Using GPAW 26.7.0 with PBE, we search for the thickness of a film with (010) faces at which the band gap of Hg2SeS (Cm) equals 1.25 eV within 0.04 eV. The geometries come from an earlier relaxation with PBEsol. The runs are restricted to 4.3, 6.4, 8.5 and 10.6 Å, and no other settings can be used.

A first run at 4.3 Å yields 1.63 eV. At the extreme setting the value is too high. With no setting further out to try, the search has to continue on the opposite side, and 6.4 Å is the next candidate. Its result is 1.24 eV. The target of 1.25 eV is met within the tolerance, and the search ends here.